The question here is at which share of Zn replaced by Mg the mean nearest-neighbour distance of Zn3CdSeS3 (R3m) reaches 2.39 Å, within 0.01 Å. It is answered with WC calculations in SIESTA. For this question the available runs cover 0, 33.3, 66.7 and 100 % only.

Starting at 100 %, the calculation gives 2.49 Å. Too high at the extreme setting, so the next run moves inward. At 66.7 % the result is 2.41 Å. Since the target has not yet been reached, the search continues in the same direction to 0 %, where the result is 2.36 Å. A linear estimate from the last two results puts the target near 40 %, so the next run is at 33.3 %, the closest setting available, and gives 2.39 Å. The value is close enough to the target of 2.39 Å, which ends the search after four runs.